Problem: which of 13 crystals that contain calcium has a longitudinal speed of sound of 5.7 km/s, within 0.2 km/s? The longitudinal speed of sound is calculated with WC in SIESTA 5.4.2, one candidate at a time. The following table lists the volume per atom of each candidate, known from earlier calculations.

| candidate | volume per atom (Å³) |
|---|---|
| CaMg2N2 (P-3m1) | 13.2 |
| CaMg2Sb2 (P-3m1) | 28.1 |
| Ca6Sb2AsN (Fm-3m) | 26.5 |
| CaAl2C2 (P2/m) | 14.6 |
| CaZn3O4 (Amm2) | 13.4 |
| CaCuO2 (P4/mmm) | 11.6 |
| CaTl (CsCl type) | 28.4 |
| CaMg2Bi2 (P-3m1) | 29.9 |
| CaFeO2 (P4/mmm) | 11.5 |
| CaCdPF (P4/nmm) | 17.8 |
| CaPbF4 (R-3m) | 15.1 |
| CaLiSb (P4/nmm) | 24.5 |
| CaMg2As2 (P-3m1) | 23.2 |

Earlier results for crystals that contain calcium show that those with a larger volume per atom mostly have a lower longitudinal speed of sound. This guides the choice of the next candidate.

The first candidate is CaMg2Sb2. Its longitudinal speed of sound comes out at 4.5 km/s. The value is below the target. The next candidate, CaMg2As2, has a smaller volume per atom of 23.2 Å³ and yields 5.5 km/s. This crystal meets the target 5.7 km/s within the tolerance, so it is the one sought. The search ends after two runs.